## Selection by ionisation energy among films with (11-20) faces

This section searches 9 films with (11-20) faces for one whose ionisation energy is 5.74 eV, within 0.07 eV. Each candidate is calculated separately with PBE in CP2K. For each candidate, the band gap has been determined in earlier calculations:

```
candidate          crystal structure                    film  band gap (eV)
Al4InAs2P3(11-20)                R3m                   6.0 Å           0.48
ZnHgS2(11-20)                   P3m1                   7.9 Å           1.55
RbKY2F8(11-20)                     –  8 Å, Rb at the surface           6.45
Cd5SeS4(11-20)                   R3m                   4.2 Å           2.17
ScAlN2(11-20)                    R3m                   8.2 Å           1.87
Cd2PCl(11-20)                      –   9 Å, P at the surface           0.81
Al2SbAs(11-20)                   R3m                   8.5 Å           0.94
ZnSe(11-20)                 wurtzite                  10.1 Å           1.91
Cs2O(11-20)                     R-3m                  10.6 Å           0.53
```

The choice was guided by a trend found in earlier results for films with (11-20) faces: where the band gap is larger, the ionisation energy is mostly higher as well.

For the first candidate, Cs2O(11-20), the ionisation energy comes out as 2.12 eV. The result lies below the target, so Cd5SeS4(11-20), whose band gap is larger at 2.17 eV, is calculated next. It yields 5.94 eV. By a straight line through the last two points, the target corresponds to a band gap of about 2.08 eV. ZnSe(11-20), with 1.91 eV, is the closest of the remaining crystals and gives 5.78 eV. Its value lies within the tolerance, and it is thus the crystal sought.